This section determines the strain along [001] under uniaxial stress at which BaTe (rock salt) has a band gap of 1.586 eV, within 0.008 eV, using PBE in CP2K 2026.2. At present, runs can be set up at -2.4, -1.2, 0, +1.2 and +2.4 % only.

The search begins at 0 %, which gives 1.601 eV. This is above the target, and one run does not show which way to go, so a second run is made at +2.4 %. It gives 1.618 eV. The last two runs, joined by a straight line, point to about -2.1 %. Taking the nearest setting, -2.4 %, gives 1.518 eV. Since the results at -2.4 % and 0 % bracket the target, -1.2 % is tried next and gives 1.562 eV. Although 1.586 eV lies between the results for -1.2 % and 0 %, two neighbouring settings, neither is within the tolerance, and the search stops without a match. The nearer is 0 %, giving 1.601 eV. Linear interpolation between them reaches the target at about -0.5 %.